## Finding the strain along [0001] under uniaxial stress that gives GaAlAs2 (P3m1) a set volume per atom

Using revTPSS in VASP, we searched for the strain along [0001] under uniaxial stress giving a volume per atom of 23.150 Å³ for GaAlAs2 (P3m1), to within 0.040 Å³. The available runs covered 0, +1.2, +2.4 and +3.6 % and no other settings.

The first run, at 0 %, gave 22.896 Å³. The result so far was too low. It is known that stretching a crystal usually gives it more volume, so +2.4 % was chosen next and gave 23.248 Å³. Following a straight line through the previous two runs to about +1.7 %, we ran at the nearest setting, +1.2 %, and obtained 23.072 Å³. No setting met the tolerance. The target of 23.150 Å³ lay between the results for +1.2 % and +2.4 %, which are neighbouring settings, but neither was close enough. The closest was +1.2 %, at 23.072 Å³, and a straight line between the two results reached the target at about +1.7 %.